Picking a crystal by its density of states near the Fermi level from crystals that contain cobalt

The task: among 13 crystals that contain cobalt, find one with a density of states near the Fermi level of 0.53 states/eV per atom, within 0.02 states/eV per atom. Each candidate takes an r2SCAN calculation in VASP, run one after another. The structures themselves were relaxed with PBEsol, not with the method used for the values. Each candidate's mean atomic mass is already available:

```
candidate	structure	mean atomic mass (u)
Al7Co	Pmmm	30.98
Al4CoNi2Ru	Pmmm	48.16
Al5CoNi	Cm	36.08
Co2Pd5Pt	Pm	105.63
CsCoCuS2	I-4m2	63.90
Co2NiSi6	I4/mmm	38.34
Fe3Co2Pt	P-3m1	80.08
CoNiIrSi6	I4mm	53.15
Fe2CoRh	Cmmm	68.38
Co2Ru	C2/m	72.98
CaCo2Ge2	I4/mmm	60.64
TiCoNiSi6	P3m1	37.11
Co6NiPt	P-6m2	75.92
```

Earlier results for crystals that contain cobalt show that those with a higher mean atomic mass mostly have a higher density of states near the Fermi level. We use this to guide the choice.

We start with CoNiIrSi6. Its density of states near the Fermi level comes out as 0.27 states/eV per atom.

The result is below the target, so we move to a higher mean atomic mass. The crystal Co6NiPt, at 75.92 u, gives 0.53 states/eV per atom.

This is the crystal we were looking for.